We look for the strain along [010] under uniaxial stress at which SiGe5Sn4 (Imm2) has a density of 4.988 g/cm³, within 0.008 g/cm³, using PBE calculations in CP2K. Calculations are available only at the following settings: -1.5, 0, +1.5 and +3 %.

The search begins at 0 %, with a result of 5.005 g/cm³. So far the result is too high. It is known that stretching a crystal usually lowers its density. The search therefore continues with +3 % and obtains 4.928 g/cm³.

Since the target falls between the runs at 0 % and +3 %, we try +1.5 %, between them, and obtain 4.965 g/cm³. No available setting reaches the tolerance. The results for 0 % and +1.5 %, which are neighbours, lie on either side of the target of 4.988 g/cm³. Choosing the closer one gives 0 % with 5.005 g/cm³. On a straight line between them the target lies at about +0.6 %.